In this protocol the maximum atomic spin moment of 10 films that contain tellurium is calculated one crystal after the other with PBE in GPAW until one of them reaches 3.5 μB within 0.1 μB. For each candidate, the density of states near the Fermi level is already known from previous calculations, as the table shows.

| candidate | crystal structure | film | DOS within 0.2 eV of the Fermi level (states/eV per atom) |
|---|---|---|---|
| FeTe(10-10) | NiAs type | 7.1 Å | 1.29 |
| MnTe2(001) | Fd-3m | 8.2 Å | 0.42 |
| MnNiTe2(10-10) | P-3m1 | 14.1 Å | 0.55 |
| Mn3P2Te(001) | – | 9 Å, Te at the surface | 0.62 |
| Fe2TeSe(11-20) | P-6m2 | 6.0 Å | 0.86 |
| CrFeTe2(010) | Imm2 | 5.7 Å | 0.68 |
| MnZnTe2(10-10) | – | 11 Å, Te at the surface | 0.35 |
| Mn3Zn3Te4Se2(10-10) | – | 11 Å, Se at the surface | 0.28 |
| VCr2Te4(001) | C2/m | 18.4 Å | 0.53 |
| CrGeTe2(100) | Pnnm | 13.6 Å | 0.26 |

The choice of candidate follows a trend seen in earlier results for films that contain tellurium: where the density of states near the Fermi level is higher, the maximum atomic spin moment is mostly smaller.

The first candidate is Mn3P2Te(001), for which the maximum atomic spin moment comes out as 2.5 μB. This is too low, so the next candidate should have a lower density of states near the Fermi level. We choose CrGeTe2(100), whose density of states near the Fermi level is 0.26 states/eV per atom, and obtain 3.5 μB. This lies within the tolerance around the target of 3.5 μB, so this crystal is the one sought, found after two runs.